This section finds the pressure at which GeSb2Te3Se (Imm2) has a lattice parameter a of 5.91 Å, within 0.01 Å. The runs use PET-OMat-S in UPET. Values can be obtained at 0, 1, 2 and 3 GPa, but not in between.

Starting at 0 GPa, the value is 5.97 Å. The next run uses 1 GPa and gives 5.94 Å. This choice follows from the last result, which was too high, and from the fact that pressure usually shortens the lattice parameters. A linear estimate from the last two runs puts the target near 2.0 GPa. The closest available setting is 2 GPa, which gives 5.91 Å. That is within the tolerance, so no further run is needed.